The question here is which biaxial strain in the (111) plane gives BaF2 (fluorite) a band gap of 6.91 eV, within 0.01 eV, and we settled it with WC calculations in Quantum ESPRESSO 7.5. Calculations are available only at -3, -2, -1 and 0 %, so the answer is limited to these settings.

We started at 0 %, which gives 6.87 eV. With the first run at an extreme setting giving too low a value, there was only one way to go, and -2 % was run next, giving 6.94 eV. The last two runs, joined by a straight line, suggest roughly -1.1 %, and the nearest setting we could use, -1 %, yields 6.91 eV. That is close enough to the target, 6.91 eV, and the search stops here after three runs.

A complete list of these runs, in the order in which they were made, is given in the table that follows.

| strain (%) | band gap (eV) |
|---|---|
| 0 | 6.87 |
| -2 | 6.94 |
| -1 | 6.91 |